The aim is to find the isotropic strain at which the minimum direct gap of AlAs (zinc blende) equals 2.8 eV, within a tolerance of 0.1 eV. The calculations use PBEsol in the unnamed plane-wave code. The set of settings at which calculations were possible is limited to -5.69, -3.88, -2.97 and 0 %.

At 0 %, the initial run yields 1.9 eV. A value that is too low at an extreme setting leaves only one direction open. Accordingly, -2.97 % was examined next, and it gave 2.6 eV. A straight line through the preceding two runs meets the target at approximately -3.82 %. Since -3.88 % is the nearest setting available, the calculation is made there, giving 2.9 eV. This value meets the target of 2.8 eV within the tolerance, so no further runs are required.

The complete sequence of runs is given in the table that follows, beginning with the earliest.

```
strain (%)  minimum direct gap (eV)
0                               1.9
-2.97                           2.6
-3.88                           2.9
```